This search looked among 13 crystals of space group Cm for one with a band gap of 3.51 eV, within 0.10 eV, calculating one candidate after another with HSE06 in VASP 6.6.1. Relaxation of the structures had been done with PBE, ahead of the calculations listed here.

Each candidate's mean atomic mass, known beforehand, is given in the table below.

| candidate | mean atomic mass (u) |
|---|---|
| Ge2SnTe3 | 107.8 |
| Si2Ge3Sn5 | 86.8 |
| Ge7SnPb4 | 121.3 |
| GePb4Te2Se3 | 139.4 |
| MgZnO2 | 30.4 |
| ScInO3 | 41.6 |
| YAlIn2N4 | 50.2 |
| Y2ScInN4 | 49.2 |
| TaNbP2 | 84.0 |
| GeSnSb2Te5 | 119.2 |
| Si5Ge8Sn3 | 67.3 |
| Al4SbAsP2 | 45.8 |
| MgZn5O6 | 37.3 |

The candidates were ordered using earlier results for crystals of space group Cm: in those, a higher mean atomic mass mostly meant a smaller band gap.

1. The calculation for Y2ScInN4, taken first, gave 2.04 eV.
2. This was too low, so a crystal with a lower mean atomic mass came next: MgZnO2, whose mean atomic mass was 30.4 u. It gave 3.55 eV.

The crystal sought had been found, after two runs.